Identification of a crystal of prescribed mean nearest-neighbour distance among crystals of three elements

Among 11 crystals of three elements, a crystal with a mean nearest-neighbour distance of 2.193 Å (tolerance 0.040 Å) is sought. Candidates are calculated one after the other with PBEsol using the unnamed code.

The candidates are listed below together with their known mean atomic mass.

| candidate | mean atomic mass (u) |
|---|---|
| Y2Si2O7 (P2_1/m) | 31 |
| Zn3CdAs8 (C222) | 76 |
| LaGaO3 (C2/m) | 51 |
| HfZn2Ga (P4/mmm) | 95 |
| SrCuSb (P6_3/mmc) | 91 |
| ZrTiN2 (C2) | 42 |
| KBiO2 (R-3m) | 70 |
| KCd4P3 (R-3m) | 73 |
| ZrNb3N4 (P-6m2) | 53 |
| Ga7BN8 (Pm) | 38 |
| HfTiO4 (P2_12_12_1) | 48 |

Among crystals of three elements, those with a higher mean atomic mass have mostly been found to have a larger mean nearest-neighbour distance as well. The choice is guided accordingly. A first calculation is made for KBiO2, giving 2.510 Å. As the value lies above the target, ZrNb3N4 is selected, having a lower mean atomic mass of 53 u. It gives 2.196 Å. This crystal is accordingly taken as the one that was looked for, and no further crystals are examined.